# Finding the biaxial strain in the (11-20) plane that gives In2AsN (R3m) a target mean nearest-neighbour distance

The question is which biaxial strain in the (11-20) plane gives In2AsN (R3m) a mean nearest-neighbour distance of 2.3058 Å, within 0.0020 Å. Runs at several settings with PET-MAD-S 1.6 in UPET answer it. For reference, the available settings are -3, -1.5, 0, +1.5 and +3 %, and no others.

The search starts at 0 %, with a result of 2.2902 Å.
A value that is too low calls for a change of setting, and stretching a crystal usually moves its atoms apart. The next choice is +3 %, with a result of 2.3070 Å.
That is close enough to the target of 2.3058 Å, and the search stops here.
The exact target of 2.3058 Å would lie at about +2.79 %, by interpolation between the runs.